### Matching a wanted maximum atomic spin moment within a set of crystals that contain nickel

Using PBE in VASP, we calculate the maximum atomic spin moment of 15 crystals that contain nickel one by one until a value of 1.46 μB, within 0.10 μB, turns up.

We start from the mean nearest-neighbour distance of each candidate, known from earlier calculations:

| candidate | structure | mean nearest-neighbour distance (Å) |
|---|---|---|
| CoNi2Pd | P4/mmm | 2.4996 |
| AlCoNi2 | R3m | 2.4662 |
| Mn2NiCuSb2 | R3m | 2.5705 |
| Fe3CoNi5Pt3 | Pmm2 | 2.5574 |
| Ni3Pt | Pmmm | 2.5081 |
| Fe2NiIr | P3m1 | 2.5608 |
| AlNi6Si | P4/mmm | 2.4735 |
| CoNi2Pt | C2/m | 2.5301 |
| Fe3CoNi4Pt4 | Pmm2 | 2.5718 |
| MnFeNi3Pt3 | P-4m2 | 2.6017 |
| RbNiCl3 | P6_3/mmc | 2.6413 |
| SrNi4PbO6 | Cmmm | 2.0030 |
| Al2CoNi | Imm2 | 2.4773 |
| Co2NiRh | P3m1 | 2.4918 |
| MnFeNiPt | Pmm2 | 2.6004 |

For crystals that contain nickel, earlier results show that the maximum atomic spin moment is mostly larger where the mean nearest-neighbour distance is larger. We let this guide the search.

Candidate one: AlNi6Si. Result: 0.16 μB. That's too low, so next is a crystal with a larger mean nearest-neighbour distance: RbNiCl3, at 2.6413 Å. It gives 1.46 μB. This is the crystal we were looking for, so the search ends here.